This section describes a search for the thickness of a film with (11-20) faces at which the calculated band gap of MgZnCdO3 (P3m1) equals 1.314 eV within 0.020 eV. All runs used PBE as implemented in Quantum ESPRESSO. Runs are available at 5, 6.7, 8.4 and 10.1 Å and at no other settings.

We began at 8.4 Å, which yields 1.132 eV. The result is under the target. A second calculation at 10.1 Å, performed to find out which direction to follow, gives 1.073 eV. The previous step increased the deviation from the target. The next setting, 6.7 Å, lies on the opposite side and gives 1.325 eV. This lies within the tolerance, and the search ends here.